**Mean nearest-neighbour distance of crystals that contain gold: search for a target value**

Among 14 crystals that contain gold, one with a mean nearest-neighbour distance of 2.707 Å, within 0.010 Å, was sought. Each candidate was calculated in turn with PET-OMat-S in UPET.

The table below lists the known mean atomic mass of each candidate.

| candidate | mean atomic mass (u) |
|---|---|
| AuPdSn2 (P-3m1) | 135.2 |
| Cu3AuSn4 (C2/m) | 107.8 |
| AuPdSn6Bi2 (P2) | 143.4 |
| YMgAuPb (F-43m) | 129.3 |
| In2AuSb2 (C2/c) | 134.0 |
| Ag3Au3Sb2 (P-6m2) | 144.8 |
| Sr2Au2BiAs (Amm2) | 142.2 |
| TiAu (P4/nmm) | 122.4 |
| CsLi2AuS2 (C2/m) | 68.0 |
| Zr2InNiAu (Cmmm) | 110.6 |
| PrAuSn (P6_3/mmc) | 152.2 |
| YGaAu (P6_3/mmc) | 118.5 |
| Sc2Au2Sn (P4/mbm) | 120.5 |
| La2Al6AgAu (P4mm) | 74.5 |

The choice was guided by earlier results for crystals that contain gold, in which a higher mean atomic mass mostly went with a larger mean nearest-neighbour distance.

1. PrAuSn came first and gave a mean nearest-neighbour distance of 2.964 Å.
2. Since the value exceeded the target, Zr2InNiAu, with its lower mean atomic mass of 110.6 u, was taken next, giving 2.702 Å.

This one fell within the tolerance and was taken as the result of the search for 2.707 Å.